**Search among crystals that contain nitrogen for a given band gap**

Of 14 crystals that contain nitrogen, one with a band gap of 2.085 eV, within 0.200 eV, is sought. Each candidate is calculated in turn with HSE06@PBE in GPAW. All structures were first relaxed with PBE. Candidates and their known mean atomic mass:

```
candidate	mean atomic mass (u)
Ge2SnN4 (Pm)	45.71
YGaN2 (R-3m)	46.66
Si3GePb2N8 (Pm)	48.81
AlGaIn2N4 (Fmm2)	47.80
Si2Ge3SnN8 (P1)	36.06
GaAlN2 (F-43m)	31.18
MgSiN2 (Pna2_1)	20.10
GeC2N4 (Pn-3m)	21.81
Y2GaBN4 (Cm)	39.30
TaNb3N4 (Pmm2)	64.46
AlGa3In2N6 (Cm)	45.82
YInN2 (P4/nmm)	57.94
LiPN2 (I-42d)	16.48
Al2GaBN4 (Fmm2)	23.82
```

The choice is guided by earlier results for crystals that contain nitrogen, in which those with a higher mean atomic mass mostly have a smaller band gap.

Starting with LiPN2, the band gap comes out as 5.107 eV. Too high. Next candidate, higher in mean atomic mass: Ge2SnN4 (45.71 u), with 2.107 eV. This crystal is the one sought, and the search ends.